Calculations with CHGNet 0.3.0 in the chgnet package are used to find the pressure at which the lattice parameter b of Y2GaIn2As (Amm2) comes to 4.4303 Å, to within 0.0005 Å. Calculations are available only at 0, 0.5, 1 and 1.5 GPa.

The first run, at 0 GPa, gives 4.4406 Å. Pressure usually shortens the lattice parameters, as is known. As the value so far is too high, the search continues with 1 GPa, which produces 4.4342 Å. On a linear estimate from the last two points, the target would be met at about 1.61 GPa. A run at 1.5 GPa, the nearest setting available, gives 4.4306 Å. This is within the tolerance of the target, and the search ends here.